Dependence of the volume per atom of CdSnP2 (R3m) on strain along [1-100] under uniaxial stress, with a search for a set value

This section determines the strain along [1-100] under uniaxial stress at which the volume per atom of CdSnP2 (R3m) reaches 25.633 Å³, within 0.010 Å³. The answer is obtained from PET-MAD-S 1.6 calculations in UPET 0.3.1. The available runs are restricted to the settings -2.4, -1.6, -0.8 and 0 %.

The first run, at -0.8 %, gives 25.699 Å³.

It is known that stretching a crystal usually gives it more volume. With the present value too high, the appropriate next setting is -2.4 %, and it gives 25.556 Å³.

A linear estimate from the last two runs places the target near -1.54 %. The closest setting available, -1.6 %, yields 25.630 Å³.

This meets the target within the tolerance, and the search is concluded.